Band gap of Al4InAs2P3 (R3m) as a function of biaxial strain in the (0001) plane

For Al4InAs2P3 (R3m), the biaxial strain in the (0001) plane is to be found at which the band gap equals 1.365 eV to within 0.006 eV. The question is answered by calculations with LDA, using SIESTA. The crystal structures had been relaxed with PBE before these calculations. No settings other than 0, +0.8, +1.6 and +2.4 % were considered in the calculations.

A first run is made at 0 %. It gives 1.251 eV. The extreme setting used first gave too low a value. Consequently, only the settings on one side were left to be tried, and the run with +1.6 % followed, yielding 1.366 eV. This value lies within the tolerance, so the search was concluded after two runs.